The task for Ge2Pb5C3 (P3m1) is to find the pressure that brings its mean nearest-neighbour distance to 2.442 Å, within 0.001 Å, using r2SCAN calculations in VASP. We can run at 0, 0.5, 1 and 1.5 GPa, with nothing in between.

Run 1, at 0 GPa, comes out at 2.445 Å. Because pressure usually brings the atoms closer together, a value that is too high means stepping toward 1 GPa. Result: 2.439 Å. The target should fall at about 0.50 GPa, going by a straight line through the last two runs. 0.5 GPa is the nearest available choice and gives 2.442 Å. That is within tolerance, so the search stops here.